The aim is to determine at which biaxial strain in the (111) plane the volume per atom of TiN (rock salt) reaches 9.54 Å³, within 0.01 Å³. This is addressed with calculations at the PET-MAD-S 1.6 level in UPET 0.3.1. Calculations are available only at 0, +0.8, +1.6 and +2.4 %.

At +2.4 %, the starting point, the calculation gives 9.81 Å³. Because stretching a crystal usually gives it more volume, a value that is too high points to +1.6 % as the next setting. This run gives 9.72 Å³. The last two results, joined by a straight line, point to about 0.00 %. The nearest available setting is used, at 0 %, and gives 9.54 Å³. With this result inside the tolerance, the search is complete after three runs.